Suppose we need the volume per atom of ZrHfNbN3 (I4mm) to be 11.37 Å³, within 0.02 Å³. We find the biaxial strain in the (001) plane that achieves this by calculating with PBEsol in VASP at one setting after another. The available settings are -0.8, 0, +0.8 and +1.6 %. Any answer therefore has to be one of these values.

At 0 %, the starting point, the calculation yields 11.23 Å³. The result so far is too low. Since stretching a crystal usually gives it more volume, the next setting should lie on the side that corrects this, so we ran +1.6 %, which gave 11.52 Å³. Drawing a straight line through the last two results, we expect the target near +0.77 %. We take the closest setting we can, +0.8 %, and get 11.38 Å³. The value is within the tolerance, which completes the search after three runs.